This entry searches 10 films with (11-20) faces for an electron affinity of 2.92 eV, allowing a deviation of 0.06 eV. Each candidate is calculated separately with PBEsol+D3(BJ) in SIESTA. These calculations start from structures that had been relaxed with r2SCAN.

The table below gives, for each candidate, the band gap obtained in earlier calculations.

```
candidate	crystal structure	film	band gap (eV)
ZnSiO3(11-20)	R3m	11.0 Å	2.85
In5Sb2AsP2(11-20)	R3m	8.7 Å	0.97
GaInS3(11-20)	R3c	9.5 Å	1.08
InCdSbS(11-20)	R3m	8.8 Å	1.30
Cd4HgS5(11-20)	R3m	4.1 Å	2.15
KIO3(11-20)	R3m	6.2 Å	3.35
Ge(11-20)	P6_3/mmc	8.0 Å, H-capped	1.58
MgSiO3(11-20)	R3c	9.7 Å	3.54
Al3GaP2N2(11-20)	P3m1	8.7 Å	1.00
AlIn2P2N(11-20)	P3m1	5.8 Å	0.63
```

Within films with (11-20) faces, earlier calculations show that a smaller electron affinity mostly accompanies a larger band gap. Candidates are chosen with this in mind.

1. Starting with AlIn2P2N(11-20), one obtains an electron affinity of 4.35 eV.
2. This is too high, so a crystal with a larger band gap is taken next: ZnSiO3(11-20), whose band gap is 2.85 eV. It gives 3.98 eV.
3. A larger band gap is called for, as the last value was too high. For MgSiO3(11-20), with a band gap of 3.54 eV, the calculation gives 2.87 eV.

This crystal therefore meets the requirement, and the search ends.